We search for the strain along [001] under uniaxial stress that brings the mean nearest-neighbour distance of MgCdTe2 (P-4m2) to 2.7945 Å within 0.0005 Å, using PBEsol in GPAW. The available runs cover -2.4, -1.2, 0, +1.2 and +2.4 % and no settings in between.

The first run, at 0 %, gives 2.7888 Å. The current result is too low, and stretching a crystal usually moves its atoms apart. The search therefore tries +1.2 % next and obtains 2.7915 Å.

A straight line through the last two runs reaches the target at about +2.5 %. The nearest available setting is +2.4 %, which gives 2.7944 Å. This lies within the tolerance around the target of 2.7945 Å, so the search stops after three runs.